Task: find the biaxial strain in the (100) plane at which the band gap of Ge2N2O (Imm2) reaches 3.03 eV, within 0.01 eV. We answer this with r2SCAN+rVV10 calculations in VASP 6.6.1. You can run the calculation at -1, 0, +1 and +2 %, but at no other setting.

Run 1 is at 0 %. We get 3.18 eV. Too high. With only one run, the direction is unknown. So we try -1 % next and get 3.24 eV. We draw a straight line through the last two results. It meets the target at about +2.5 %. We run at +2 %, the closest setting we have, and get 3.03 eV. This is close enough to 3.03 eV. We stop after three runs.